Calculations with r2SCAN in the unnamed code are used to find, among 11 crystals that contain silicon, one with a longitudinal speed of sound of 6.7 km/s within 0.2 km/s. Each calculation treats a single candidate. The table below gives the known mean atomic mass of every candidate.

```json
[
  {"candidate": "HfWSi", "structure": "P3m1", "mean atomic mass (u)": 130},
  {"candidate": "ZrSi3O8", "structure": "P2/m", "mean atomic mass (u)": 25},
  {"candidate": "W2Si3Ge", "structure": "Amm2", "mean atomic mass (u)": 87},
  {"candidate": "SiGeSnO6", "structure": "P1", "mean atomic mass (u)": 35},
  {"candidate": "SiGe2Sn", "structure": "Cm", "mean atomic mass (u)": 73},
  {"candidate": "Mo3Si", "structure": "Pm-3n", "mean atomic mass (u)": 79},
  {"candidate": "Mg2Si", "structure": "antifluorite", "mean atomic mass (u)": 26},
  {"candidate": "SiGe3O8", "structure": "P2/m", "mean atomic mass (u)": 31},
  {"candidate": "WMoSi2Ge2", "structure": "P4/mmm", "mean atomic mass (u)": 80},
  {"candidate": "HfMoSi", "structure": "P3m1", "mean atomic mass (u)": 101},
  {"candidate": "ZrMoSi2", "structure": "R-3m", "mean atomic mass (u)": 61}
]
```

For crystals that contain silicon, previous calculations indicate that the longitudinal speed of sound is mostly lower where the mean atomic mass is higher. The candidates are selected on this basis. Starting with HfWSi, one obtains 4.1 km/s. Being below the target, the result points to a crystal with a lower mean atomic mass. For W2Si3Ge, with 87 u, the calculation gives 6.8 km/s. This is the crystal that was looked for, and the search stops here.